Which of these 8 crystals that contain germanium reaches an effective electron mass of 0.11 mₑ, to within 0.01 mₑ? To find out, we run LDA calculations in CP2K, one crystal after another. Before these calculations, the crystal structures had been relaxed with rVV10. Earlier calculations give the band gap of all candidates, collected in the following table.

| candidate | band gap (eV) |
|---|---|
| GeSn2Pb5Te2Se6 (Cm) | 0.62 |
| GeSn3O4 (P4mm) | 0.67 |
| Ge2SeS (Amm2) | 0.61 |
| GeBi3SbTe7 (P3m1) | 0.31 |
| Ga2Ge2O5 (P-3m1) | 0.62 |
| Ge5Sn2PbTe2Se6 (Cm) | 0.62 |
| GePbO2 (P4/nmm) | 1.12 |
| GeSnBi4Te8 (P-1) | 0.39 |

In earlier results for crystals that contain germanium, the effective electron mass was mostly larger where the band gap was larger. We use that to pick the next candidate. First up is GeSn2Pb5Te2Se6. The calculation gives an effective electron mass of 0.17 mₑ. The result is above the target. Next is GeSnBi4Te8, whose band gap is smaller at 0.39 eV, and it comes out at 0.11 mₑ. This crystal meets the target within the tolerance. The search took two runs in total.